We want to find the biaxial strain in the (0001) plane at which GaIn3AsP3 (R3m) has an in-plane stress of 1.1 GPa, allowing 0.2 GPa either way. Each run is a calculation with GFN1-xTB in tblite. Runs are available at -2, -1, +1 and +2 % and at no other settings.

The first run, at -2 %, gives -2.4 GPa. The value so far is too low. We know that more stretching needs more tensile stress, so the next setting to try is +1 %. It gives 1.1 GPa. This lies within the tolerance, so we are done.